Search over pressure for a target density of ZrZn2AuPd4 (R-3m)

At which pressure does the density of ZrZn2AuPd4 (R-3m) reach 11.05 g/cm³, within 0.04 g/cm³? SevenNet-l3i5 calculations in SevenNet answer this. Calculations are available only at 0, 2.5, 5 and 10 GPa.

Starting at 0 GPa, the run gives 10.77 g/cm³. The value so far is too low. Since pressure raises the density, the next run uses 2.5 GPa, which gives 10.97 g/cm³. Continuing in the same direction, the run at 10 GPa gives 11.48 g/cm³. The target lies between the results at 2.5 GPa and 10 GPa, so 5 GPa is next. It gives 11.15 g/cm³. Settings 2.5 GPa and 5 GPa are adjacent and their results enclose the target of 11.05 g/cm³. Neither lies within the tolerance, so the search ends without a match. The nearest result is 10.97 g/cm³, from 2.5 GPa. Interpolating linearly gives about 3.6 GPa.

The table below gives every run in the order it was made.

| pressure (GPa) | density (g/cm³) |
|---|---|
| 0 | 10.77 |
| 2.5 | 10.97 |
| 10 | 11.48 |
| 5 | 11.15 |